Which of 17 crystals of space group Pm-3m has a longitudinal speed of sound of 8.52 km/s, within 0.20 km/s? We calculate the longitudinal speed of sound for one candidate at a time with PBEsol in VASP 6.6.1.

The table below summarizes what earlier calculations give for the mean nearest-neighbour distance of each candidate.

```
candidate,mean nearest-neighbour distance (Å)
Sc3InN4,2.26
CaPb3S4,2.92
Sr3NiO4,2.48
Na4BrF3,2.57
CaZn3O4,2.21
Na3AgO,2.49
CaMg3O4,2.20
Zr3TiN4,2.24
Ti3InN,2.25
Li3AgCl4,2.62
La4BiSb3,3.24
InFe3C,2.07
La4Sb3As,3.19
CdNi3C,2.06
Sr4TeSe3,3.16
Li3BrO,2.13
CuAg3Br4,2.80
```

The choice is guided by earlier results for crystals of space group Pm-3m: those whose mean nearest-neighbour distance is larger mostly have a longitudinal speed of sound that is lower.

We begin with CaMg3O4, whose longitudinal speed of sound comes out as 9.08 km/s.

The last result is too high, which points to a crystal with a larger mean nearest-neighbour distance. For Sc3InN4, with 2.26 Å, we get 8.44 km/s.

That settles it: this is the crystal the search set out to find.